Among 13 crystals of three elements, one with a volume per atom of 10.4 Å³ is sought, within 0.9 Å³. The candidates are calculated one by one with PBE in the unnamed code. The table below gives the known mean atomic mass of every candidate.

| candidate | structure | mean atomic mass (u) |
|---|---|---|
| Y2RhC3 | P6/mmm | 52.8 |
| In2CdO2 | Ibam | 74.8 |
| ZrPd3Ge2 | P4/mmm | 92.6 |
| Ag3BrCl2 | P6/mmm | 79.1 |
| ScAl7N8 | Fmm2 | 21.6 |
| Cd3SnO | P4mm | 94.4 |
| TaMo2B3 | P-3m1 | 67.5 |
| Rb5AlO4 | P-43m | 51.8 |
| MnAl2B3 | Cmcm | 23.6 |
| MgTl2Se2 | P4/mmm | 118.2 |
| ZnCdH4 | P4/mmm | 30.3 |
| Sb2P3H | I4/mmm | 56.2 |
| NbSnTe4 | P4/mmm | 120.3 |

For crystals of three elements, earlier data link mean atomic mass and volume per atom. A higher mean atomic mass mostly comes with a larger volume per atom. The search follows this link. The first candidate is Cd3SnO. Its volume per atom comes out as 20.9 Å³. The result is above the target. The next candidate should have a lower mean atomic mass. That is Sb2P3H, at 56.2 u, which gives 22.8 Å³. Sb2P3H did not follow the tendency. Its result is further from the target. The mean atomic mass is not the whole story, and the search goes on. Since the value is too high, the next crystal should have a lower mean atomic mass. The choice is ScAl7N8, at 21.6 u, and it yields 10.4 Å³. This crystal meets the target. No further candidates were checked.